To locate the strain along [100] under uniaxial stress that brings the volume per atom of Ni3Sn2Bi2 (Cm) to 19.76 Å³ (tolerance 0.02 Å³), we carried out a series of PBE calculations with Quantum ESPRESSO 7.5. Calculations are available only at the following settings: -2, -1, 0, +1 and +2 %.

The first run, at 0 %, gives 19.94 Å³.

Because stretching a crystal usually gives it more volume, a value that is too high indicates on which side the target lies. The next run was therefore made at -2 % and yielded 19.76 Å³. The result is within the tolerance, so no further runs were required.